# Locating a chosen maximum zone-centre phonon frequency without LO shift among crystals that contain silicon

The search concerns 10 crystals that contain silicon, and the goal is a maximum zone-centre phonon frequency without LO shift of 388 cm⁻¹, within 30 cm⁻¹. With HISS in the unnamed plane-wave code, the candidates are calculated one at a time.

Each candidate has a volume per atom known from earlier calculations. These values appear in the following table.

| candidate | structure | volume per atom (Å³) |
|---|---|---|
| HfTa2SiC4 | P3m1 | 13.4 |
| Sr2SiO4 | I4/mmm | 11.8 |
| Be2Si | antifluorite | 12.2 |
| Nb2NiSi2 | Immm | 13.9 |
| BaMgSi3 | I-4m2 | 22.2 |
| NiSi2 | fluorite | 12.7 |
| Ti2SiGeO8 | I-4m2 | 9.8 |
| Zr2SiGeO8 | I-4m2 | 11.2 |
| BaSi2 | CdI2 type | 25.3 |
| Nb2PtSi2 | Immm | 15.0 |

Among crystals that contain silicon, a larger volume per atom has mostly gone together with a lower maximum zone-centre phonon frequency without LO shift in earlier results, and the search makes use of this. Calculated first, Sr2SiO4 has a maximum zone-centre phonon frequency without LO shift of 652 cm⁻¹. This is too high, so a crystal with a larger volume per atom comes next: Nb2PtSi2, with 15.0 Å³. It gives 530 cm⁻¹. Above the target as it is, this result calls for a crystal with a larger volume per atom. The choice falls on BaMgSi3, with 22.2 Å³, which gives 341 cm⁻¹. No further candidate remains whose volume per atom lies between 15.0 Å³ and 22.2 Å³, the range in which the results so far and the rule of the search locate a crystal with 388 cm⁻¹. The best approach to it was made by BaMgSi3, at 341 cm⁻¹, and the search is concluded.